Tuning the density of Ga2AsP (Cm) by biaxial strain in the (010) plane

For Ga2AsP (Cm), we seek the biaxial strain in the (010) plane at which the density equals 4.442 g/cm³ within 0.010 g/cm³, using PET-OMat-S calculations in UPET 0.3.1. For reference, the available settings are 0, +1, +2 and +3 %, and no others.

We begin at 0 %, which gives 4.573 g/cm³. So far the result is too high, and stretching a crystal usually lowers its density. The search therefore continues with +2 %, and the value becomes 4.436 g/cm³. The result meets the target within the tolerance, which ends the search after two runs. The exact target of 4.442 g/cm³ would lie at about +1.91 %, by interpolation between the runs.